It is to be determined at which biaxial strain in the (100) plane a density of 4.80 g/cm³ ± 0.02 g/cm³ is obtained for ZrTiSi4 (Amm2). LDA calculations are run in VASP for this. Runs may be carried out at -3.6, -2.4, -1.2 and 0 %, and at no other settings.

First, 0 % is tried. This gives 4.67 g/cm³.
Because stretching a crystal usually lowers its density, a value that is too low indicates on which side the next setting should lie. The setting -1.2 % was taken and yielded 4.75 g/cm³.
The last two runs are joined by a straight line, which meets the target at about -1.9 %. The nearest setting, -2.4 %, gives 4.83 g/cm³.
A setting that meets the tolerance was not found. The results at -2.4 % and -1.2 %, which are neighbours among the available settings, lie on either side of 4.80 g/cm³, and the one at -2.4 % is closest, with 4.83 g/cm³. By linear interpolation, 4.80 g/cm³ would be reached at about -1.9 %.